My question here is simple: what biaxial strain in the (001) plane brings the density of BN (zinc blende) to 3.46 g/cm³, give or take 0.02 g/cm³? To find out, I ran PBE calculations in SIESTA 5.4.2. The settings available to me were limited to -4.5, -3, -1.5 and 0 %.

I began with 0 %, which gives 3.43 g/cm³. So far the value was too low. It is well established that stretching a crystal usually lowers its density, so the next setting to try was -3 %, and it gave 3.60 g/cm³.

-3 % and 0 % lie on either side of the target, so -1.5 % is the natural next step. It gives 3.51 g/cm³. The search finishes without a match. The target of 3.46 g/cm³ falls between the results for the neighbouring settings -1.5 % and 0 %, yet both miss it by more than the tolerance. I would pick 0 %, at 3.43 g/cm³, as the closest, and a straight line between the two results crosses the target at roughly -0.6 %.

Here is the full record of those runs, in the order they were made.

```
strain (%)  density (g/cm³)
0                      3.43
-3                     3.60
-1.5                   3.51
```